At which strain along [0001] under uniaxial stress does the uniaxial stress of Cu5AuSn6 (P-3m1) reach 1.86 GPa, within 0.20 GPa? Calculations with AM05 in SIESTA 5.4.2 answer this. We are restricted to runs at -1.5, -0.75, +0.75 and +1.5 %.

A first run is made at +0.75 %, and it gives 1.03 GPa.

The value so far is too low. Since more stretching needs more tensile stress, the next setting to try is +1.5 %, which gives 1.94 GPa.

Since this value lies within the tolerance, no further run is needed.

If we interpolate between the runs, exactly 1.86 GPa corresponds to about +1.434 %.